We look for the pressure at which PbS (rock salt) has a change in volume per atom of −3.2 %, within 0.2 %, using PBEsol in VASP. Only the settings 1, 2, 3 and 4 GPa are available for runs.

We start at 4 GPa and obtain −6.0 %. An extreme setting was used first, and the result was too low. The remaining candidates all lie on one side of it. Next is 3 GPa, with a result of −4.5 %. A linear estimate from the last two runs puts the target near 2.1 GPa. We run at 2 GPa, the closest setting available, and get −3.1 %. That is close enough to the target of −3.2 %, and the search stops.

Here is the full list of runs, kept in the order in which they were made.

| pressure (GPa) | change in volume (%) |
|---|---|
| 4 | −6.0 |
| 3 | −4.5 |
| 2 | −3.1 |